### Screening crystals that contain sodium for a chosen band gap

Among 11 crystals that contain sodium, find one with a band gap of 1.439 eV (tolerance 0.070 eV). Calculations: HSEsol in the unnamed plane-wave code, one candidate per run. The crystal structures used here were relaxed with PBEsol first. The mean atomic mass is already known for each candidate:

| candidate | structure | mean atomic mass (u) |
|---|---|---|
| NaCrF4 | Cmmm | 25.16 |
| NaLiSe2 | P3m1 | 46.97 |
| Na2LiCuTe2 | P-6m2 | 61.94 |
| NaGaTe2 | I4/mcm | 86.98 |
| Na2Li2AsBr | R3m | 35.78 |
| NaZnP | P6_3mc | 39.78 |
| NaLiCu2Se2 | Immm | 52.49 |
| NaHgP | P6_3mc | 84.85 |
| NaCdP | P6_3mc | 55.46 |
| NaMgP | P6_3mc | 26.09 |
| Na2OsBr6 | Fm-3m | 79.51 |

The choice uses a trend from earlier results for crystals that contain sodium: where the mean atomic mass is higher, the band gap is mostly smaller.

NaLiSe2 goes first and gives a band gap of 1.169 eV. Fell short. Next, NaZnP, whose mean atomic mass is lower at 39.78 u, gives 1.332 eV. A straight line through the last two results puts the target at a mean atomic mass of about 35.06 u. Closest among those left is Na2Li2AsBr (35.78 u), which gives 0.595 eV. The result of Na2Li2AsBr moved away from the target, so the mean atomic mass is only part of the picture. As the value fell short of the target, NaCrF4, whose mean atomic mass is lower at 25.16 u, was calculated next and gave 4.812 eV. Above the target. A higher mean atomic mass is tried with NaMgP (26.09 u), which gives 1.463 eV. This crystal fits, so the search stops.